The question is at which strain along [11-20] under uniaxial stress the volume per atom of CsLaNF (R3m) reaches 22.48 Å³, within 0.03 Å³. Calculations with PBE+D3(BJ) in CP2K answer it. Calculations can be performed at -3, -1.5, 0, +1.5 and +3 % and at no other setting.

The search starts at 0 %. The result is 22.64 Å³. The last result was too high. It follows from physics that stretching a crystal usually gives it more volume. The search accordingly proceeds to -3 %. The run gives 22.34 Å³. Drawing a straight line through the last two runs puts the target at about -1.6 %. The run is made at -1.5 %, as close as possible. It gives 22.49 Å³. The setting -1.5 % gives 22.49 Å³. The target is met after three runs.